Tuning the lattice parameter c of VW3Se2S6 (P3m1) by pressure

The goal is a lattice parameter c of 24.33 Å for VW3Se2S6 (P3m1), within 0.05 Å. We vary the pressure and calculate with r2SCAN+D3(BJ) in VASP. Calculations are available only at 0, 1, 2 and 4 GPa.

The search begins at 0 GPa, with a result of 24.96 Å. So far the value is too high. The next setting is 2 GPa, chosen because pressure usually shortens the lattice parameters. It gives 24.31 Å. This value is close enough to 24.33 Å. The search is complete after two runs.